Search among 13 crystals of three elements for a formation energy of −0.74 eV/atom, within 0.04 eV/atom. Each formation energy is calculated separately, with PBEsol in the unnamed code.

For each candidate the mean atomic mass is available in advance:

```
candidate,mean atomic mass (u)
Hg3Te2Se (Imm2),156.0
La2Al3In (Pmm2),78.9
AlInS3 (R3c),47.6
WMoN2 (Cm),77.0
Y2HfB6 (R-3m),46.8
MnAg2N2 (P-3m1),59.7
Al7As6P (R3m),47.8
Ta2WC3 (Immm),97.0
Al2In3Sb5 (Imm2),100.7
ZrNb3C4 (R-3m),52.2
Al2NiAg (Heusler),55.1
Si5SnAs8 (Pm),61.3
SrZnAu5 (I-4m2),162.5
```

In crystals of three elements, the formation energy is mostly higher where the mean atomic mass is higher. Earlier results show this, and we use it to choose.

Start with WMoN2. Result: −0.51 eV/atom. Too high. Next comes a crystal with a lower mean atomic mass, Al7As6P (47.8 u). Result: −0.45 eV/atom. The result for Al7As6P moved away from the target. This goes against the rule of thumb. So the mean atomic mass is not all that counts. The search goes on. Since the result is too high, the next candidate has a lower mean atomic mass. This is Y2HfB6, with 46.8 u. Its result: −0.75 eV/atom. The tolerance is met, so this is the crystal we wanted.